# Selection of a crystal with a target shear modulus from crystals of space group Im-3m

Calculations with PET-OMat-S in UPET 0.3.1 are used to identify which of 13 crystals of space group Im-3m has a shear modulus of 47.1 GPa, within 3.0 GPa. The candidates are treated one at a time. Values of the mean nearest-neighbour distance, known from earlier calculations, are tabulated below for all candidates.

<table>
<tr><th>candidate</th><th>mean nearest-neighbour distance (Å)</th></tr>
<tr><td>Al4Co3Rh</td><td>2.5086</td></tr>
<tr><td>Al12Cu3Pt</td><td>2.7499</td></tr>
<tr><td>Hf4Ni7Ge6</td><td>2.5367</td></tr>
<tr><td>Li4Mg3Bi</td><td>2.9835</td></tr>
<tr><td>Cd7Pd3</td><td>2.8022</td></tr>
<tr><td>Ti4Ni7Ge6</td><td>2.4834</td></tr>
<tr><td>InMo7</td><td>2.7661</td></tr>
<tr><td>Zr4Ni7Ge6</td><td>2.5444</td></tr>
<tr><td>Na5Li3</td><td>3.4085</td></tr>
<tr><td>Y3ScRh4</td><td>2.9317</td></tr>
<tr><td>Hf4Co3Ni</td><td>2.7344</td></tr>
<tr><td>Ti4Pd7Ge6</td><td>2.6241</td></tr>
<tr><td>Li4Pt</td><td>2.5162</td></tr>
</table>

For crystals of space group Im-3m, earlier results indicate that the shear modulus is mostly lower where the mean nearest-neighbour distance is larger. The choice of the next candidate follows this.

The first crystal calculated is Li4Mg3Bi, with the result 17.3 GPa. Since the value is too low, a candidate with a smaller mean nearest-neighbour distance follows, namely Hf4Co3Ni with 2.7344 Å. The calculation gives 45.6 GPa. The result matches the target of 47.1 GPa, so this is the crystal that was looked for.